### Finding the pressure at which MgPbS2 (P3m1) has a given lattice parameter c

Exercise: at which pressure does the lattice parameter c of MgPbS2 (P3m1) reach 7.620 Å, within 0.006 Å? We answer this with calculations using AM05 in SIESTA. Calculations are available only at 0, 2, 4 and 8 GPa.

First, a run at 0 GPa. This gives 7.711 Å. We have a value that is too high. It is known that pressure usually shortens the lattice parameters. This points to 2 GPa as the next setting. That run gives 7.654 Å.

Draw a straight line through the last two results. It meets the target near 3.2 GPa. We run at 4 GPa, the closest setting. The result is 7.617 Å. This value is close enough to the target of 7.620 Å. The search stops here.